Mean nearest-neighbour distance of crystals of space group I-4m2: search for a target value

The mean nearest-neighbour distance was to come to 2.5195 Å, within 0.0200 Å, for one of 9 crystals of space group I-4m2. The candidates were calculated singly with AM05 in SIESTA.

The candidates, with their mean atomic mass as already known:

```
candidate  mean atomic mass (u)
W4CS                     129.91
ZrHfS4                    66.33
NbInO4                    45.29
In3Sb2As                 110.48
W4SN                     130.24
Al2In3As5                 77.30
NbAlO4                    30.65
Hf4CN                    123.33
NbGaO4                    37.77
```

The candidates were ordered using earlier results for crystals of space group I-4m2: in those, a higher mean atomic mass mostly meant a larger mean nearest-neighbour distance.

The first candidate was NbGaO4, with a mean nearest-neighbour distance of 1.9726 Å. Since the value fell short of the target, In3Sb2As, with its higher mean atomic mass of 110.48 u, was taken next, giving 2.7641 Å. By a straight line through the last two points, the target lay at a mean atomic mass of about 88.01 u. Among the remaining candidates Al2In3As5 was nearest (77.30 u) and gave 2.5669 Å. A linear estimate from the last two results pointed to a mean atomic mass of about 69.32 u. The nearest remaining candidate was ZrHfS4 (66.33 u), which gave 2.5103 Å. This one fell within the tolerance and was taken as the result of the search for 2.5195 Å.